The question was which of 11 crystals that contain zirconium would give a minimum direct gap of 4.5 eV, with a tolerance of 0.1 eV. Candidates were calculated one after the other with PBE in VASP.

For each candidate, the mean nearest-neighbour distance was available from previous calculations. These values are listed here.

```
candidate            mean nearest-neighbour distance (Å)
BaSrZrTiO6 (Pmm2)                                 2.1271
ZrHfSi2O8 (I-4)                                   1.7465
ZrTi2Pb3O9 (Pmm2)                                 2.0242
Sr3Zr2PbO9 (P4/mmm)                               2.2666
ZrTiGe2O8 (Immm)                                  1.9506
Zr3SnO8 (I-42m)                                   2.0529
Lu2ZrS2N2 (P-6m2)                                 2.4266
ZrTiO4 (P2_1)                                     1.9938
SrZr2SnO6 (Amm2)                                  2.1141
ZrHfGe2O6 (P4/mmm)                                2.2208
LiZrHfBiO6 (I-4)                                  2.1626
```

Earlier results for crystals that contain zirconium showed that those with a larger mean nearest-neighbour distance mostly had a smaller minimum direct gap, and this guided the choice of candidates. The calculation for the first candidate, Lu2ZrS2N2, gave 1.2 eV. Since the value was too low, the next candidate had a smaller mean nearest-neighbour distance. This was ZrTiGe2O8, with a mean nearest-neighbour distance of 1.9506 Å, and it gave 1.3 eV. The result was below the target, and we moved to a smaller mean nearest-neighbour distance with ZrHfSi2O8 (1.7465 Å), which gave 4.5 eV. This was the crystal we had been looking for, and the search ended there.